The aim is to find which of 12 crystals of space group P6/mmm has a volume per atom of 19.440 Å³ within 0.400 Å³. Calculations with LAK in VASP 6.6.1 treat the candidates one after the other.

We list the known mean atomic mass of the candidates below.

```
candidate,mean atomic mass (u)
NbB2,38
Hf4Al3,114
Y2O3,45
MgB2,15
LaPt5,186
WO3,58
CoSn,89
HfTiB4,45
TiTaB4,45
HfNbB4,52
ScB2,22
ZrNbB4,38
```

In earlier results for crystals of space group P6/mmm, crystals with a higher mean atomic mass mostly show a larger volume per atom. The search relies on this trend.

The first candidate is MgB2, whose volume per atom comes out at 9.466 Å³. The value falls short of the target. We therefore choose CoSn, whose mean atomic mass is higher at 89 u, and obtain 17.358 Å³. A linear estimate from the last two results places the target near a mean atomic mass of 109 u. The nearest remaining candidate, Hf4Al3 with 114 u, yields 19.537 Å³. The value matches the target of 19.440 Å³ within the tolerance, so this crystal ends the search after three runs.